This search finds the pressure that brings the change in volume per atom of NaMgHBr2 (Pmmm) to −3.514 %, with a tolerance of 0.300 %. All runs were done with PBEsol in Quantum ESPRESSO. Keep in mind that the calculations are available at 0.5, 1, 1.5 and 2 GPa and at no other settings.

Run 1 is at 1.5 GPa and yields −4.229 %. Since the value is too low and one run says nothing about direction, we add a run at 1 GPa, which yields −2.925 %. The search ends without a match. Settings 1 GPa and 1.5 GPa are adjacent and bracket the target of −3.514 %, yet both miss the tolerance. Of the two, 1 GPa comes closest with −2.925 %. Interpolating linearly between them puts the target at roughly 1.23 GPa.